For BN (wurtzite), the question is which thickness of a film with (11-20) faces gives an ionisation energy of 7.083 eV, to within 0.020 eV. It is answered with HSE06@PBE calculations in GPAW. The crystal structures had been relaxed beforehand with PBE. The available settings are limited to 3.8, 6.4, 8.9 and 11.5 Å.

The search starts at 8.9 Å, which gives 7.523 eV. Too high, but a single run cannot show which way to go. A second run at 11.5 Å gives 7.582 eV. That moved away from the target. Going the other way, to 6.4 Å, gives 7.355 eV. The last step helped but did not reach the target. The next run, at 3.8 Å, gives 7.084 eV. That meets the target of 7.083 eV within the tolerance, and the search stops after four runs.